AlGaInN3 (Imm2): the biaxial strain in the (001) plane that gives a wanted volume per atom

We searched for the biaxial strain in the (001) plane that brings the volume per atom of AlGaInN3 (Imm2) to 12.51 Å³ within 0.01 Å³, using PBEsol in VASP 6.6.1. Runs are available only at 0, +1.2, +2.4 and +3.6 %.

At 0 %, the starting value is 12.30 Å³.

The current value is too low. Stretching a crystal usually gives it more volume, so +2.4 % is the next choice, and it gives 12.51 Å³. This lies close enough to the target of 12.51 Å³, and the search is complete after two runs.